At which biaxial strain in the plane normal to [001] does the volume per atom of HgS (zinc blende) reach 25.30 Å³, within 0.02 Å³? You answer this with PBEsol calculations in the unnamed plane-wave code. For this task, you pick your runs from -2, -1, -0.5, 0, +0.5 and +3 % and from nothing else.

A first calculation at 0 % gives 25.36 Å³. So far the result is too high. We know that stretching a crystal usually gives it more volume. This tells us which side to search, and the next run uses −0.5 %, which gives 25.30 Å³. With this result the search is complete.